**The biaxial strain in the (001) plane at which Ta3VO10 (Pm) reaches a target minimum direct gap**

At which biaxial strain in the (001) plane does the minimum direct gap of Ta3VO10 (Pm) come to 1.61 eV, within 0.01 eV? We determine this with PBEsol in VASP. Only the settings -1.6, -0.8, 0 and +1.6 % are open to calculation.

We start at 0 % and obtain 1.56 eV. Since the result is too low and one run does not fix the direction, a second run follows at −1.6 %. It gives 1.66 eV. From a linear estimate through the last two runs, the target lies at about −0.80 %. The closest setting we can use is −0.8 %, which gives 1.61 eV. This is close enough to the target of 1.61 eV, which ends the search after three runs.